# Which of the lead-doped crystals comes closest to the wanted substitution energy

The search concerns 11 lead-doped crystals. The aim is to find one with a substitution energy of 2.00 eV ± 0.20 eV, calculating the candidates one at a time with PBEsol in the unnamed plane-wave code.

Values of the distance to the site's neighbours from earlier calculations are given below for all candidates.

```
candidate,crystal structure,defect,mean distance to neighbours (Å)
HfTi4N4,I4/m,"Pb-doped, cell of 36 atoms",2.3856
Ba3LaAs2,Immm,"Pb-doped, cell of 30 atoms",3.5037
Ba3MoO6,C2/m,"Pb-doped, cell of 40 atoms",2.4975
CaF2,fluorite,"Pb-doped, cell of 48 atoms",2.4856
Al2CoAg,P4/mmm,"Pb-doped, cell of 32 atoms",2.6475
Si2GeSn,P-6m2,"Pb-doped, cell of 32 atoms",2.6281
SnS2,I4_1/amd,"Pb-doped, cell of 24 atoms",2.6670
In3Pd2,P-3m1,"Pb-doped, cell of 30 atoms",2.7934
NaSn2,C2/m,"Pb-doped, cell of 24 atoms",3.0044
BaIn2O4,P2_1/m,"Pb-doped, cell of 28 atoms",2.3386
Ni3Cu3Sb2,P-4m2,"Pb-doped, cell of 32 atoms",2.6929
```

Earlier results for lead-doped crystals show that those with a larger distance to the site's neighbours mostly have a lower substitution energy. This guides the choice.

Starting with Pb-doped NaSn2, the result is 0.29 eV.

The result falls short of the target. The next candidate should have a smaller distance to the site's neighbours, and Pb-doped In3Pd2, at 2.7934 Å, is chosen. It yields 0.85 eV.

By a linear estimate from the last two results, the target corresponds to a distance to the site's neighbours near 2.3601 Å. Pb-doped BaIn2O4, with 2.3386 Å, is the closest remaining candidate and gives 2.10 eV.

The search is complete. This crystal is the one that was looked for.